For AlIn3P4 (R3m), the question is which biaxial strain in the (0001) plane brings the in-plane stress to 2.083 GPa, within 0.300 GPa. This is answered by calculations with PBEsol in VASP 6.6.1. Runs are limited to -2, -1, +1 and +2 %, and no intermediate settings are available.

At −1 %, the starting point, the result is −1.518 GPa.

So far the value is too low. It is known that more stretching needs more tensile stress. The search therefore moves to +2 %, which gives 2.789 GPa.

With the target between the values at −1 % and +2 %, the next setting is +1 %, lying between them. The result is 1.441 GPa.

No setting meets the tolerance. The target of 2.083 GPa lies between the results for the neighbouring settings +1 % and +2 %, but neither is close enough. The closer of the two is +1 %, with 1.441 GPa, and a straight line between the two results reaches the target at about +1.5 %.